## Candidate search for a specified maximum zone-centre phonon frequency without LO shift among crystals that contain calcium

Among 10 crystals that contain calcium, a crystal with a maximum zone-centre phonon frequency without LO shift of 479 cm⁻¹, within 10 cm⁻¹, was sought. Candidates were calculated one after another using PET-MAD-S 1.6 in UPET 0.3.1.

Values of bulk modulus for each candidate, taken from earlier calculations, were as follows.

<table>
<tr><th>candidate</th><th>bulk modulus (GPa)</th></tr>
<tr><td>Ca2PCl (P3m1)</td><td>39.35</td></tr>
<tr><td>CaAg2IN (P4/mmm)</td><td>62.17</td></tr>
<tr><td>SrCaPI (P4/mmm)</td><td>41.19</td></tr>
<tr><td>CaZn2SbP (P3m1)</td><td>57.32</td></tr>
<tr><td>Ca4ScNbSe8 (C2/m)</td><td>49.25</td></tr>
<tr><td>Ca2MgF6 (P-3m1)</td><td>91.54</td></tr>
<tr><td>Rb2CaHfSe4 (C2/m)</td><td>39.86</td></tr>
<tr><td>CaIn2O4 (spinel)</td><td>134.83</td></tr>
<tr><td>Ca2AgPb (Amm2)</td><td>33.62</td></tr>
<tr><td>Ca3AsI3 (Pm-3m)</td><td>31.48</td></tr>
</table>

In earlier results for crystals that contain calcium, a higher maximum zone-centre phonon frequency without LO shift was mostly found where the bulk modulus was higher. This trend guided the search. The search began with Ca2PCl, whose maximum zone-centre phonon frequency without LO shift came out as 273 cm⁻¹. Since the last result fell short of the target, Ca2MgF6 was tried next, as its bulk modulus of 91.54 GPa was higher. It gave 472 cm⁻¹. This crystal met the tolerance, and the search ended with it. In total, two runs were made.